Which pressure puts the minimum optical phonon frequency of LaB6 (Pm-3m) at 200 cm⁻¹, within 1 cm⁻¹? Calculations with PBEsol in GPAW settle it. Runs are only available at 0, 2.5, 5, 7.5 and 10 GPa.

At 10 GPa the result is 211 cm⁻¹. The value from the first run, at the edge of the available settings, is too high. That leaves one direction only, and 7.5 GPa gives 205 cm⁻¹. A linear estimate from the last two runs points to about 5.4 GPa, so I ran the nearest setting, 5 GPa: 200 cm⁻¹. Close enough to 200 cm⁻¹, so that ends the search after three runs.